Target volume per atom for TiAl2 (Cmmm) and the biaxial strain in the (001) plane that gets there

Runs with r2SCAN in the unnamed code are used to pin down the biaxial strain in the (001) plane at which the volume per atom of TiAl2 (Cmmm) equals 15.22 Å³, to within 0.04 Å³. We can run at -3.6, -2.4, -1.2 and 0 % and at no other settings.

We begin at 0 %, which gives 15.71 Å³.

-2.4 % was chosen next because stretching a crystal usually gives it more volume and the last value was too high. It comes out at 15.22 Å³.

That is near enough to 15.22 Å³. Search finished after two runs.